The aim is to find the biaxial strain in the (001) plane at which Si5Sn (P2_1/m) has a volume per atom of 21.9 Å³, to within 0.1 Å³. Calculations were performed with PET-MAD-S 1.6 using UPET 0.3.1. Calculations are available only at the following settings: -2, -1, 0, +1 and +2 %.

A first calculation at -2 % gives 21.7 Å³. As stretching a crystal usually gives it more volume, and the value obtained so far was too low, the search continued with 0 %. The result was 22.3 Å³.

From the last two points, a linear estimate puts the target at roughly -1.3 %. The nearest setting is -1 %, where the result is 22.0 Å³. As the result falls within the tolerance, the search is complete.